**Finding the thickness of a film with (111) faces that gives Mg2Ge (antifluorite) the wanted band gap**

Using r2SCAN in GPAW 26.7.0, I search for the thickness of a film with (111) faces at which the band gap of Mg2Ge (antifluorite) equals 1.014 eV, within 0.010 eV. I can only run the calculation at the following settings: 3.7, 7.3, 11 and 14.7 Å.

A run at 11 Å comes first, and it yields 0.815 eV. The value so far is too low, but I do not yet know which way to go. A second run at 14.7 Å gives 0.716 eV. The value moved away from the target. Going the other way, to 7.3 Å, I get 1.008 eV. With this I have reached 1.014 eV within the tolerance, after three runs in all.

Here, in the order in which I made them, are all the runs discussed so far.

| thickness (Å) | band gap (eV) |
|---|---|
| 11 | 0.815 |
| 14.7 | 0.716 |
| 7.3 | 1.008 |